The aim is to find the biaxial strain in the (001) plane at which the density of Ge2SiN4 (P2_1/m) reaches 4.62 g/cm³, within 0.01 g/cm³. This is determined by calculations with PET-OMAD-S in UPET. Calculations are available only at 0, +0.5, +1 and +1.5 %.

At +1 %, the first calculation yielded 4.59 g/cm³. As the result is too low and stretching a crystal usually lowers its density, the search was moved accordingly. With +0.5 %, 4.62 g/cm³ was obtained. The target of 4.62 g/cm³ is thereby met within the tolerance, and the search was stopped.